The aim was to find, among 13 crystals of space group I-42d, one whose minimum direct gap is 2.91 eV to within 0.20 eV, calculating candidates one after another with optB88-vdW in CP2K 2026.2. Below, each candidate is shown with its known mean atomic mass.

```json
[
  {"candidate": "LiGaS2", "mean atomic mass (u)": 35},
  {"candidate": "SiO2", "mean atomic mass (u)": 20},
  {"candidate": "GeSnN2", "mean atomic mass (u)": 55},
  {"candidate": "GaAlAs2", "mean atomic mass (u)": 62},
  {"candidate": "CdGeP2", "mean atomic mass (u)": 62},
  {"candidate": "GaAlP2", "mean atomic mass (u)": 40},
  {"candidate": "LiAlO2", "mean atomic mass (u)": 16},
  {"candidate": "LiAlSe2", "mean atomic mass (u)": 48},
  {"candidate": "CdSiAs2", "mean atomic mass (u)": 73},
  {"candidate": "AgGaS2", "mean atomic mass (u)": 60},
  {"candidate": "ZnGeP2", "mean atomic mass (u)": 50},
  {"candidate": "MgCdS2", "mean atomic mass (u)": 50},
  {"candidate": "LiAlTe2", "mean atomic mass (u)": 72}
]
```

Among crystals of space group I-42d, a higher mean atomic mass has mostly gone with a smaller minimum direct gap in earlier results, and this guides which candidate to try. The first candidate is LiAlTe2, whose minimum direct gap comes out as 2.47 eV. As this falls short of the target, we moved to GaAlAs2, a crystal with a lower mean atomic mass (62 u), which gives 0.89 eV. The outcome for GaAlAs2 runs against the rule of thumb, showing that the mean atomic mass does not account for everything. The search continued. Since the result is too low, we chose GaAlP2, whose mean atomic mass is lower at 40 u, and obtained 1.81 eV. This is too low, so we turned to a crystal with a lower mean atomic mass: LiGaS2, whose mean atomic mass is 35 u, gives 2.74 eV. That is close enough to the target, 2.91 eV, and the search ends with this crystal after four runs.